## Which of the crystals that contain silicon has the wanted density

This entry records a search among 11 crystals that contain silicon for a density of 4.73 g/cm³, within 0.20 g/cm³. I run RPBE in SIESTA for one candidate at a time. I already have the mean atomic mass for all candidates, as follows.

| candidate | mean atomic mass (u) |
|---|---|
| SiC (Imm2) | 20 |
| ZrTaSiGe (Pm) | 93 |
| SiSnPbC (P3m1) | 92 |
| ZrTi3Si4 (Pm) | 43 |
| NiPdPt2Si4 (Pm) | 83 |
| ZrSiS (P4/nmm) | 50 |
| Si2Ge4SnPb (Cm) | 84 |
| HfTiSi4 (F222) | 56 |
| SiGe (zinc blende) | 50 |
| NbSiC2 (P-4m2) | 36 |
| NiPd3Pt4Si8 (Pm) | 86 |

For crystals that contain silicon, earlier results suggest that the density is mostly higher when the mean atomic mass is higher. I pick the next candidate with this in mind.

I start with ZrTaSiGe, which gives 8.81 g/cm³.

The result is too high. Next is ZrSiS, whose mean atomic mass is lower at 50 u, and it gives 4.80 g/cm³.

This is the crystal I was looking for.